For Si3Ge2 (Cm), find the pressure that gives a density of 3.50 g/cm³, to within 0.01 g/cm³. You compute each setting with PBE in GPAW 26.7.0. Only the settings 0, 1, 2 and 3 GPa are available for runs.

The search begins at 3 GPa, which gives 3.63 g/cm³. So far the result is too high. We know that pressure raises the density. This tells us which side to search, and the next run uses 2 GPa, which gives 3.59 g/cm³. The last two runs, joined by a straight line, suggest about -0.2 GPa. The closest available choice is 0 GPa, and it yields 3.50 g/cm³. That meets the target within the tolerance. The search ends here, after three runs.